The question is which biaxial strain in the (100) plane gives Li2CoRhO4 (C2/m) a mean nearest-neighbour distance of 1.987 Å, within 0.001 Å. Runs at several settings with PBE in Quantum ESPRESSO answer it. For reference, the available settings are -1.5, -1, -0.5 and 0 %, and no others.

The search starts at −1 %, with a result of 1.991 Å.

It is known that stretching a crystal usually moves its atoms apart. With the current value too high, the next setting to try is −1.5 %, which yields 1.988 Å.

This falls within the tolerance, so the search is complete.